For WO3 (ReO3 type), the biaxial strain in the (111) plane is sought at which the minimum direct gap equals 1.470 eV to within 0.010 eV. The runs are done with PBEsol in FLEUR. The crystal structures were relaxed beforehand with HSE06. The available settings are limited to 0, +1.2, +2.4 and +3.6 %.

At 0 %, the first result is 1.641 eV. With the extreme setting, the first result was too high. The search therefore continued on the one remaining side with +1.2 %, which gave 1.559 eV.

A linear estimate from the last two results puts the target near +2.5 %. The closest setting is +2.4 %, which gives 1.469 eV. The value is close enough to the target, so no further run is needed. The search took three runs.